The goal is a volume per atom of 32.30 Å³ for SnPb2Te2Se (P-3m1), within 0.02 Å³. We vary the strain along [11-20] under uniaxial stress and calculate each setting with r2SCAN in GPAW. The workflow accepts only -1.2, 0, +1.2 and +2.4 % as settings, so the answer has to come from this list.

Our first run uses 0 % and returns 32.01 Å³.

With the value too low, we turn to +2.4 %, because stretching a crystal usually gives it more volume. This run gives 32.31 Å³.

That is within the tolerance, so no further runs are needed.